I looked for the biaxial strain in the (001) plane that brings the strain normal to the plane of Pt2Si (I4/mmm) to 1.163 %, within 0.100 %, using PBEsol in Quantum ESPRESSO 7.5. Only -1, -0.5, +0.5 and +1 % are available as settings for the runs, so intermediate values can't be checked directly.

The first run, at -0.5 %, gives 0.590 %.

As the value is too low and a crystal that is stretched in a plane usually gets thinner across it, the search shifts to -1 %. That run gave 1.202 %.

This one is inside the tolerance, which ends the search.